## Point defects in crystals that contain nitrogen screened by change in volume per atom

Goal: a change in volume per atom of 1.21 %, with a tolerance of 0.20 %. Candidates: 13 point defects in crystals that contain nitrogen. Method: PET-MAD-S 1.6 in UPET 0.3.1, one crystal per run.

Known from earlier calculations, the distance to the site's neighbours values of the candidates are as follows.

| candidate | crystal structure | defect | mean distance to neighbours (Å) |
|---|---|---|---|
| Y2Sc2InN5 | R3m | 12.5% Ti | 2.2118 |
| Ca2N | R-3m | 14.3% C | 2.4790 |
| Ta2W2CN3 | Cmm2 | Hf-doped, cell of 32 atoms | 2.2566 |
| NbMoCN | P3m1 | O-doped, cell of 36 atoms | 2.2892 |
| PtN2 | Pa-3 | Sb-doped, cell of 48 atoms | 2.1388 |
| ZrWN2 | P-6 | 16.7% Ti | 2.1773 |
| TaN | WC type | Se-doped, cell of 36 atoms | 2.4060 |
| HfN | rock salt | 25% W | 2.2494 |
| Ti4CN3 | Pmmm | 8.33% Cl | 2.3708 |
| Hf4CN3 | Pm-3m | Sn-doped, cell of 32 atoms | 2.3445 |
| Zr4HfTiN6 | Cm | 5.56% Se | 2.4804 |
| NbMoN2 | P6_3/mmc | Bi-doped, cell of 32 atoms | 2.4970 |
| Ti3CN2 | P-3m1 | Sn-doped, cell of 24 atoms | 2.1690 |

Earlier results for point defects in crystals that contain nitrogen show that a larger distance to the site's neighbours mostly goes with a larger change in volume per atom. This guides the choice. A first run on Se-doped TaN returns a change in volume per atom of 4.12 %. Above target, so Hf-doped Ta2W2CN3 is chosen for its smaller distance to the site's neighbours of 2.2566 Å. It yields 0.90 %. Joining the last two results by a straight line points to a distance to the site's neighbours of roughly 2.2710 Å. O-doped NbMoCN lies nearest with 2.2892 Å and yields -0.19 %. The rule of thumb fails for O-doped NbMoCN, whose result drifted from the target. More than distance to the site's neighbours is at work. To bring the value up, the next candidate has a larger distance to the site's neighbours: Ti4CN3 with 8.33% Cl (2.3708 Å). It returns 3.52 %. Linear estimate from the last two results: a distance to the site's neighbours near 2.3200 Å. Of the remaining candidates, Sn-doped Hf4CN3, at 2.3445 Å, comes nearest. Result: 1.34 %. The search ends here, after five runs. This crystal is the one sought.